Which of 9 crystals that contain selenium has a minimum direct gap of 1.194 eV, within 0.050 eV? To find out, the minimum direct gap is calculated with r2SCAN in VASP 6.6.1 for one candidate at a time. Before these calculations, all structures were relaxed with r2SCAN+D3(BJ). Already available for all candidates is the mean atomic mass, listed in the following table.

| candidate | structure | mean atomic mass (u) |
|---|---|---|
| Ga4In4Se7S | P3m1 | 82.7 |
| ZrHf2Se2S4 | C2/m | 81.6 |
| InSe | C2/m | 96.9 |
| GaIn2Se3 | P1 | 89.4 |
| Bi2Sb4Te3Se6 | C2/m | 117.4 |
| Sb4Te3Se3 | Cm | 110.7 |
| AlSe | C2/m | 53.0 |
| GaSe | C2/m | 74.3 |
| GaInSeS | P6_3mc | 73.9 |

Earlier results for crystals that contain selenium show that those with a higher mean atomic mass mostly have a smaller minimum direct gap. This trend guides the choice of candidates.

Calculated first, Sb4Te3Se3 has a minimum direct gap of 0.239 eV. This is too low, so a crystal with a lower mean atomic mass comes next: ZrHf2Se2S4, with 81.6 u. It gives 1.176 eV. The crystal sought is therefore this one, found within the tolerance of the target after two runs.